## Shear modulus as a selection criterion within crystals that contain niobium

The aim is to find, among 13 crystals that contain niobium, a crystal whose shear modulus is 130.6 GPa to within 6.0 GPa. The shear modulus was computed with PET-OMAD-S in UPET 0.3.1, one candidate at a time.

The following table lists the mean nearest-neighbour distance of each candidate, taken from earlier calculations.

| candidate | structure | mean nearest-neighbour distance (Å) |
|---|---|---|
| Ti2TaNbSi4 | Pmmm | 2.560 |
| NbV | CsCl type | 2.707 |
| Nb2AsP | Imm2 | 2.540 |
| Ta2Nb3P5 | Amm2 | 2.521 |
| Ta2NbB6 | R-3m | 1.996 |
| TiNb2B6 | R-3m | 1.971 |
| TaNb2VC4 | I-4m2 | 2.167 |
| TaNb4C5 | P-6m2 | 2.252 |
| NbAl7Rh3W | P312 | 2.665 |
| TaNbAsP | Imm2 | 2.536 |
| TiNbC2 | P4/mmm | 2.185 |
| Nb2Mo | Fmmm | 2.731 |
| NbSi | Cmcm | 2.505 |

Earlier results for crystals that contain niobium show that those with a larger mean nearest-neighbour distance mostly have a lower shear modulus. We use this to guide the choice of candidates. The search begins with Ti2TaNbSi4. Its shear modulus is 58.6 GPa. The value lies below the target. A crystal with a smaller mean nearest-neighbour distance is therefore next: TiNbC2, whose mean nearest-neighbour distance is 2.185 Å. It gives 159.4 GPa. From the last two results, a straight line suggests a mean nearest-neighbour distance of about 2.292 Å. The nearest candidate still available is TaNb4C5, with 2.252 Å, and its result is 114.8 GPa. After three runs, the search was stopped without a match. Read together with the selection rule, the computed values point to a mean nearest-neighbour distance between 2.185 Å and 2.252 Å, but none of the remaining candidates lies in that range. Of all results, that of TaNb4C5 came closest, at 114.8 GPa.